We want the mean nearest-neighbour distance of Ga5SbAs4 (R3m) to come to 2.4539 Å, give or take 0.0020 Å, and we look for the strain along [0001] under uniaxial stress that does this. Each run is a PBEsol calculation in VASP. Our choice is restricted to -2.4, -1.2, 0, +1.2 and +2.4 %, because these are the only settings at which a run can be done.

Our first calculation is at 0 %. It gives 2.4658 Å. So far the result is too high. We know that stretching a crystal usually moves its atoms apart, and this tells us which side to move to. The next setting is -2.4 %, and it gives 2.4414 Å. The linear estimate from the two latest results is about -1.2 %. The closest setting to that is -1.2 %, which gives 2.4528 Å. That is within the tolerance, and the search ends here.